At what thickness of a film with (010) faces does NbW2 (Fmmm) have a density of states near the Fermi level of 0.717 states/eV per atom, within 0.020 states/eV per atom? This is determined by calculation, using PBE in VASP. Runs are limited to 4.6, 6.8, 9.1 and 11.4 Å, and no intermediate settings are available.

A first calculation at 6.8 Å yields 1.037 states/eV per atom. Too high, and the direction is not yet known, so a second point was taken at 9.1 Å, giving 0.755 states/eV per atom. Still short of the target, though moving towards it. At 11.4 Å, further on, the result is 0.711 states/eV per atom. That is close enough to the target, and the search stops at this point.